**The density of BaAg2Se2 (I4/mmm) versus the biaxial strain in the (001) plane, and where it meets the target**

The question is at which biaxial strain in the (001) plane the density of BaAg2Se2 (I4/mmm) reaches 6.77 g/cm³, within 0.02 g/cm³. I answered it with calculations using PBE in VASP 6.6.1. As for the grid, it covers -2, -1, 0, +1 and +2 % and nothing in between, since no other settings could be run.

I began at 0 % and got 6.68 g/cm³. Given that stretching a crystal usually lowers its density and that the result is too low, −1 % is next. That run returned 6.76 g/cm³. That matches 6.77 g/cm³ within tolerance, so the search is done.